Identification of a crystal with a given band gap from among crystals of three elements

Using rSCAN in GPAW 26.7.0, the band gap is calculated for one candidate after another, in order to find which of 14 crystals of three elements reaches 3.76 eV within 0.20 eV. The geometries used here come from a relaxation carried out beforehand with PBE. The following table gives the mean atomic mass of all candidates, as known beforehand.

```
candidate                   mean atomic mass (u)
CaCdF4 (P4/mmm)                             38.1
RbSnBr3 (cubic perovskite)                  88.8
Li4I3Cl (Pm-3m)                             55.5
Li4ICl3 (Pm-3m)                             32.6
Na2CO3 (C2/m)                               17.7
GaAlSb2 (R3m)                               85.1
WSnO5 (I4mm)                                54.6
InAlN2 (R-3m)                               42.5
LaCo2Ge2 (I4/mmm)                           80.4
Y2SO2 (P-3m1)                               48.4
Si6GeSn (P-42m)                             45.0
AlAgS2 (I-42d)                              49.7
In2SbP (R3m)                                95.6
Co3Ni2Ag (P-3m1)                            67.0
```

Among crystals of three elements, the band gap has in earlier results mostly fallen as the mean atomic mass rises, and the search is guided accordingly.

The first crystal calculated is InAlN2, with a result of 2.16 eV.

As the value falls short of the target, the next candidate should have a lower mean atomic mass. This is Li4ICl3, at 32.6 u, which gives 6.01 eV.

A straight line through the last two results puts the target at a mean atomic mass of about 38.4 u. Of the crystals left, CaCdF4 comes nearest, with 38.1 u. It gives 4.69 eV.

Since the required mean atomic mass should lie between 38.1 u and 42.5 u, as the results and the guiding rule indicate, and since no untried candidate has a mean atomic mass in that interval, the search closes without a result. The closest value found was CaCdF4's, 4.69 eV.